Which of 14 crystals of space group P2/m has a mean nearest-neighbour distance of 2.56 Å, within 0.03 Å? The mean nearest-neighbour distance is determined for one candidate at a time with SevenNet using SevenNet-l3i5. For all candidates the mean atomic mass is available in advance, as the following table shows.

\begin{tabular}{lr}
\hline
candidate & mean atomic mass (u) \\
\hline
NbVW2 & 127.88 \\
Fe2NiIr & 90.65 \\
YSc2N3 & 36.81 \\
In4Ni7Au & 88.93 \\
ReMoC2S2 & 61.72 \\
NbMo3 & 95.19 \\
NbVAs2Cl2 & 60.77 \\
GeSn3O8 & 46.40 \\
ZrSiGe2O8 & 32.71 \\
CoNi2Pd & 70.68 \\
SrNb2C2 & 59.49 \\
CoCuAu2Sn4 & 123.91 \\
Nb2O5 & 37.97 \\
MnCoNi2 & 57.81 \\
\hline
\end{tabular}

Earlier results for crystals of space group P2/m point to a common trend: where the mean atomic mass is higher, the mean nearest-neighbour distance is mostly larger as well. This relation guided the choice of candidates.

Beginning with Nb2O5, one obtains a mean nearest-neighbour distance of 1.96 Å.

Because the last value is too low, NbMo3 is chosen next for its higher mean atomic mass of 95.19 u, yielding 2.71 Å.

The linear estimate points to a mean atomic mass of about 83.75 u, and among the crystals still available In4Ni7Au, at 88.93 u, lies closest. It gives 2.60 Å.

Too high a result leads next to CoNi2Pd, whose mean atomic mass of 70.68 u is lower, and the calculation gives 2.56 Å.

The crystal thus satisfies the requirement, and the search concluded after four runs.